Ionisation energy across films that contain hydrogen: a targeted search

With PBE in ABINIT, 11 films that contain hydrogen are calculated one at a time until an ionisation energy within 0.1 eV of 5.4 eV is found.

The band gap of each candidate is known from earlier calculations and is listed below.

```
candidate	crystal structure	film	band gap (eV)
BaHCl(100)	P4/nmm	4.4 Å	3.99
Cs3HBr2(11-20)	P-6m2	7.3 Å	2.22
SrH2(111)	fluorite	6.8 Å	2.18
AlH3(11-20)	R-3c	6.7 Å	2.28
CaHCl(11-20)	P6_3/mmc	5.8 Å	2.84
CaH2(010)	Pnma	3.6 Å	3.55
Li2PdH4(101)	I4/mmm	14.7 Å	1.62
KAlHF3(100)	–	7 Å, H at the surface	5.58
Sr3H2F4(111)	–	10 Å, H at the surface	4.37
KBH4(110)	F-43m	9.4 Å	5.30
RbH(001)	rock salt	15.1 Å	2.73
```

Among films that contain hydrogen, earlier calculations indicate that a larger band gap usually goes with a higher ionisation energy, and the search is guided accordingly.

The calculation of RbH(001), as first candidate, yields 3.5 eV.

Since the value lies below the target, Sr3H2F4(111) is chosen for its larger band gap of 4.37 eV. Its result is 5.6 eV.

Joining the two latest results by a straight line places the target near a band gap of 4.21 eV. BaHCl(100), with 3.99 eV, is the nearest remaining candidate and yields 5.6 eV.

Above target. Next: CaH2(010), smaller band gap (3.55 eV). Result: 5.5 eV.

That identifies the crystal in question, and the search stops here.